The target is a maximum zone-centre phonon frequency without LO shift of 160 cm⁻¹, within 20 cm⁻¹, among 12 crystals that contain gold. Each candidate's maximum zone-centre phonon frequency without LO shift is calculated in turn with MACE-MPA-0+D3(BJ) in MACE 0.3.16.

Previous calculations provide the mean nearest-neighbour distance for all candidates, as follows:

<table>
<tr><th>candidate</th><th>structure</th><th>mean nearest-neighbour distance (Å)</th></tr>
<tr><td>AuSO3</td><td>P2_1/m</td><td>1.67</td></tr>
<tr><td>NaLaAu4O8</td><td>I-4</td><td>2.10</td></tr>
<tr><td>In2CuAuO4</td><td>C2/m</td><td>2.01</td></tr>
<tr><td>AgAuBr2O8</td><td>R3m</td><td>1.78</td></tr>
<tr><td>Cu7AuO4</td><td>P2/m</td><td>1.86</td></tr>
<tr><td>AuSbP2Se6</td><td>C2</td><td>2.31</td></tr>
<tr><td>Au2ICl</td><td>P4mm</td><td>2.84</td></tr>
<tr><td>NbAuSe2O7</td><td>Cmcm</td><td>1.84</td></tr>
<tr><td>AlCd2AuTe4</td><td>I-42m</td><td>2.70</td></tr>
<tr><td>Rb3AuO2</td><td>R-3c</td><td>2.46</td></tr>
<tr><td>Al2Au2SeS3</td><td>C2</td><td>2.31</td></tr>
<tr><td>Li7Au2N3</td><td>R-3m</td><td>2.02</td></tr>
</table>

In earlier results for crystals that contain gold, the maximum zone-centre phonon frequency without LO shift was mostly lower where the mean nearest-neighbour distance was larger. I took this as the guide for the search.

1. For AgAuBr2O8, the first candidate, the result is 790 cm⁻¹.
2. The result is above the target, so I took Au2ICl, with a larger mean nearest-neighbour distance of 2.84 Å. It gives 165 cm⁻¹.

This is the crystal I was looking for, so the search ends here.